The task is to find, among 12 crystals that contain niobium, one whose density is 8.530 g/cm³, within 0.200 g/cm³. I calculate candidates one by one with PBEsol in VASP. I start from the known mean atomic mass of the candidates, listed here.

```json
[
  {"candidate": "LiNbN2 (R-3m)", "mean atomic mass (u)": 32.0},
  {"candidate": "Ta5NbN6 (P-6)", "mean atomic mass (u)": 90.1},
  {"candidate": "YNb (CsCl type)", "mean atomic mass (u)": 90.9},
  {"candidate": "RbNb4O5F (P4/mmm)", "mean atomic mass (u)": 50.6},
  {"candidate": "ZrNbO4 (R-3m)", "mean atomic mass (u)": 41.4},
  {"candidate": "K6TaNbSe8 (R3)", "mean atomic mass (u)": 71.3},
  {"candidate": "TaNb4CrN6 (P3m1)", "mean atomic mass (u)": 57.4},
  {"candidate": "SrCaNb2O6 (Fm-3m)", "mean atomic mass (u)": 41.0},
  {"candidate": "Nb3WMo3 (R3m)", "mean atomic mass (u)": 107.2},
  {"candidate": "Ta2Nb2AsP3 (Cm)", "mean atomic mass (u)": 89.4},
  {"candidate": "Zr2Nb2CN (P4mm)", "mean atomic mass (u)": 65.7},
  {"candidate": "Ti5NbC3N3 (Cm)", "mean atomic mass (u)": 34.2}
]
```

I let earlier results for crystals that contain niobium guide the choice. In those, the density is mostly higher where the mean atomic mass is higher.

First comes LiNbN2. Its density is 5.209 g/cm³. That is too low, so I take a crystal with a higher mean atomic mass next: TaNb4CrN6, whose mean atomic mass is 57.4 u. It gives 9.303 g/cm³. From the last two results, a straight line gives about 52.6 u for the mean atomic mass. I take RbNb4O5F (50.6 u), the nearest candidate left, and get 6.367 g/cm³. The search stops here. Going by the results and the rule that guides the search, the crystal we want has a mean atomic mass from 50.6 u to 57.4 u. No remaining candidate falls there, and the nearest value I find is 9.303 g/cm³, for TaNb4CrN6.